Screening bismuth-doped crystals by change in volume per atom

The task is to find, among 11 bismuth-doped crystals, one with a change in volume per atom of 2.300 % ± 0.090 %. Candidates are calculated one by one with PBEsol in VASP 6.6.1. The candidates and their distances to the site's neighbours from earlier calculations are listed in the table.

\begin{tabular}{lrrr}
\hline
candidate & crystal structure & defect & mean distance to neighbours (Å) \\
\hline
Ga3SbAsP & P3m1 & Bi-doped, cell of 24 atoms & 2.637 \\
SiSn & R3m & Bi-doped, cell of 32 atoms & 2.869 \\
ZnCd2HgTe4 & P3m1 & Bi-doped, cell of 32 atoms & 2.768 \\
LaAlO3 & Imma & Bi-doped, cell of 40 atoms & 2.680 \\
Na3Sb & Cmcm & Bi-doped, −1.2\% biaxial strain in the (11-20) plane, cell of 32 atoms & 3.293 \\
Hg4SeS3 & P-43m & Bi-doped, cell of 32 atoms & 2.780 \\
TaNbN2 & P-6m2 & Bi-doped, cell of 48 atoms & 2.406 \\
WC & WC type & Bi-doped, cell of 36 atoms & 2.375 \\
BaSnF6 & R-3 & Bi-doped, cell of 32 atoms & 2.137 \\
TiSn3SeS7 & Cm & Bi-doped, cell of 24 atoms & 2.743 \\
MgPb2 & P-6m2 & Bi-doped, cell of 24 atoms & 3.351 \\
\hline
\end{tabular}

For bismuth-doped crystals, earlier results link distance to the site's neighbours and change in volume per atom. A larger distance to the site's neighbours usually comes with a smaller change in volume per atom. The next candidate is chosen on this basis.

1. The first candidate is Bi-doped BaSnF6. Its change in volume per atom comes out at 4.826 %.
2. Since this exceeds the target, the search moves to a larger distance to the site's neighbours. Bi-doped ZnCd2HgTe4 has 2.768 Å and gives 0.197 %.
3. Joining the last two results with a straight line gives a target distance to the site's neighbours of about 2.481 Å. Next is Bi-doped TaNbN2, the closest left at 2.406 Å. It gives 1.662 %.
4. A linear estimate from the last two results gives a distance to the site's neighbours of about 2.248 Å. The nearest remaining candidate is Bi-doped WC, with 2.375 Å. Its result is 2.277 %.

This crystal meets the target of 2.300 %. The search stops here.